### Lattice parameter b of BiSI (Pnma) as a function of share of S replaced by Se

The search described here concerns the share of S replaced by Se at which the lattice parameter b of BiSI (Pnma) attains 4.258 Å, allowing a deviation of 0.003 Å. It relies on calculations with r2SCAN, run in VASP 6.6.1. Calculations can be performed only at the following settings: 0, 25, 50, 75 and 100 %.

The starting point is 25 %, which gives 4.212 Å. As the value is too low and the direction of change is not yet known, a second run at 50 % is performed, with a result of 4.226 Å. Although the previous step moved toward the target, it fell short. The search continues further at 100 %, which yields 4.259 Å. With this result the target of 4.258 Å is met within the tolerance, and the search is complete.